Target: elastic constant C33 of Si3Sn (P3m1) equal to 177.82 GPa within 1.00 GPa, varying biaxial strain in the (0001) plane. Method PBEsol, code Quantum ESPRESSO. There are no runs outside -2, -1, 0, +1 and +2 %, so intermediate settings cannot be checked.

First run, at 0 %: 168.84 GPa.

Below the target, and one run cannot tell which way to move. At −2 %: 177.95 GPa. The target was 177.82 GPa, and this result is within the tolerance, which ends the search.